### Finding the strain along [11-20] under uniaxial stress that gives YAuO2 (P6_3/mmc) a target transverse strain

For YAuO2 (P6_3/mmc), find the strain along [11-20] under uniaxial stress that gives a transverse strain of -0.35 %, to within 0.08 %. You compute each setting with PBEsol in VASP 6.6.1. Only the settings -3, -1.5, +1.5 and +3 % are available for runs.

Run one uses -3 % and returns 0.76 %.

The current value is too high. From physics we know that a crystal that is stretched in one direction usually shrinks across it, so -1.5 % is the sensible next choice. It yields 0.38 %.

Drawing a straight line through the last two results puts the target near +1.4 %. The run at +1.5 %, the nearest setting, gives -0.37 %.

That meets the target within the tolerance. The search ends here, after three runs.